The task was to find which of 11 crystals of space group P-3m1 has a band gap of 1.98 eV, within 0.05 eV. The band gap was calculated for one candidate at a time with HSE06@PBE in GPAW. All calculations used structures previously relaxed at the PBE+D3(BJ) level. The table below gives the known mean atomic mass for every candidate.

```
candidate	mean atomic mass (u)
ZrHf4Se8S2	100.1
WTeSe	130.1
In2S3	65.2
ZrSnS4	56.4
ZnB2I8	100.2
CaB2I8	97.9
Al2SeS	41.2
Zr2SeS3	59.6
Hf3SnSe8	107.2
HC	6.5
ZrSn4Se10	90.4
```

Previous results for crystals of space group P-3m1 had shown that a higher mean atomic mass was mostly accompanied by a smaller band gap, and the next pick was based on this.

1. ZrHf4Se8S2 was calculated first. Its band gap came out at 1.01 eV.
2. Too low. The next candidate, In2S3, had a lower mean atomic mass (65.2 u) and gave 1.27 eV.
3. The value was below the target. ZrSnS4 followed, with a lower mean atomic mass of 56.4 u, and yielded 1.71 eV.
4. With the result too low, the search moved to a lower mean atomic mass: Al2SeS (41.2 u), which gave 1.96 eV.

This crystal matched the requirement, and the search ended after four runs.